At what biaxial strain in the (100) plane does the volume per atom of CaBr2 (Pnnm) come to 31.252 Å³, within 0.060 Å³? Calculations with PBEsol in GPAW 26.7.0 answer this. The available settings are limited to -2.4, -1.2, 0, +1.2 and +2.4 %.

The first run, at 0 %, gives 31.975 Å³. Our current value is too high, and stretching a crystal usually gives it more volume. The search therefore moves to −1.2 %, which gives 31.643 Å³.

Drawing a straight line through the last two results, we expect the target near −2.6 %. We take the closest available setting, −2.4 %, and get 31.287 Å³. This lies within the tolerance around the target of 31.252 Å³, and the search stops after three runs.